The task is to find, among 13 crystals that contain lithium, a crystal whose shear modulus is 93.75 GPa within 4.00 GPa. Each candidate is computed in turn with PBE in the unnamed plane-wave code.

The volume per atom of each candidate is known from earlier calculations and is listed in the table below.

```
candidate           volume per atom (Å³)
Li4CdP2 (R-3m)                    19.187
Li3AgBrCl3 (I4mm)                 20.438
Na4LiBr5 (I4/mmm)                 26.306
LiAg (CsCl type)                  16.047
Li6WGeS8 (P-42m)                  27.543
LiInAg6O4 (R-3m)                  18.639
Na2LiCu3Cl6 (P31m)                22.913
LiAgO (I4/mmm)                    13.685
LiCl (rock salt)                  17.078
Li2TaSbO6 (R-3)                   10.799
Li2TiAl (Heusler)                 14.872
LiGe2BiO6 (P4/mmm)                10.929
LiAgCl2 (Pmn2_1)                  24.148
```

Here we rely on earlier results for crystals that contain lithium, in which a larger volume per atom mostly goes together with a lower shear modulus.

1. For Na2LiCu3Cl6, the first candidate, the result is 6.10 GPa.
2. To bring the value up, the next candidate has a smaller volume per atom: Li2TaSbO6 (10.799 Å³). It returns 102.49 GPa.
3. A straight line through the last two results puts the target at a volume per atom of about 11.897 Å³. Of the remaining candidates, LiGe2BiO6 (10.929 Å³) comes nearest and gives 92.17 GPa.

Since this crystal meets the target, the search is complete after three runs.